Adjusting strain along [010] under uniaxial stress to reach a set density for La3Al2FeO9 (Cmmm)

Task: find the strain along [010] under uniaxial stress at which the density of La3Al2FeO9 (Cmmm) reaches 6.57 g/cm³, within 0.01 g/cm³. Calculations use PET-OMat-S in UPET 0.3.1. Only -1.6, -0.8, 0, +0.8 and +1.6 % are available as settings for the runs.

At 0 %, the first calculation yields 6.63 g/cm³. Status: the value is too high. It is known that stretching a crystal usually lowers its density. Setting +0.8 % lies on the side this indicates, and its result is 6.60 g/cm³. The last two runs, joined by a straight line, point to roughly +1.60 %. Run at +1.6 %: 6.57 g/cm³. That meets the target of 6.57 g/cm³ within the set tolerance, so no further runs are needed.